For GdYN2 (P-6m2), I searched for the pressure that sets its lattice parameter a to 4.00 Å, within 0.01 Å, using PET-OMat-S in UPET. I could only run the calculations at 0, 5, 10 and 15 GPa, so the answer has to come from those settings.

My first run, at 0 GPa, gives 4.05 Å. So far the value was too high. It is well established that pressure usually shortens the lattice parameters, so the next setting to try was 10 GPa, and it gave 3.95 Å. By a straight line through the last two points, the target should lie around 5.0 GPa. At 5 GPa, the nearest setting, the result is 4.00 Å. Since this is within the tolerance, there was no need for another run.